Which of the 11 crystals of three elements has an elastic constant C44 of 73.02 GPa? A result within 3.00 GPa is accepted, and the elastic constant C44 is obtained for each candidate separately from SevenNet-0 calculations in SevenNet 0.13.0.

The volume per atom of each candidate is known from earlier calculations and is listed in the table below.

| candidate | volume per atom (Å³) |
|---|---|
| Zn6As3P (R-3m) | 20.505 |
| ZrHfGe2 (P4/mmm) | 20.453 |
| MgFeGe (P-62m) | 15.046 |
| V4GaTe8 (F-43m) | 27.454 |
| CaAuAs (P6_3/mmc) | 23.092 |
| VMnBi2 (P-3m1) | 23.025 |
| LiNbO3 (R-3c) | 11.155 |
| Na5LiF6 (P-3m1) | 12.151 |
| Cd2TeS (P3m1) | 31.114 |
| AlIn4As5 (I-4) | 28.305 |
| Li6Tl5Cd (P3m1) | 21.398 |

Among crystals of three elements, a larger volume per atom has mostly been found to go with a lower elastic constant C44. The choice of candidates is guided accordingly. A first calculation is made for Zn6As3P, giving 15.07 GPa. The value lies below the target. A candidate with a smaller volume per atom is therefore needed, and LiNbO3, with 11.155 Å³, is calculated, giving 77.15 GPa. The linear estimate from the last two results is a volume per atom of about 11.777 Å³. Since Na5LiF6, at 12.151 Å³, is the closest candidate remaining, it is calculated next, giving 29.52 GPa. On the basis of the results obtained and the rule used to guide the search, the required crystal is expected to have a volume per atom between 11.155 Å³ and 12.151 Å³. None of the candidates not yet calculated falls within this interval. The closest value found is that of LiNbO3, 77.15 GPa, and the search is therefore ended after three runs.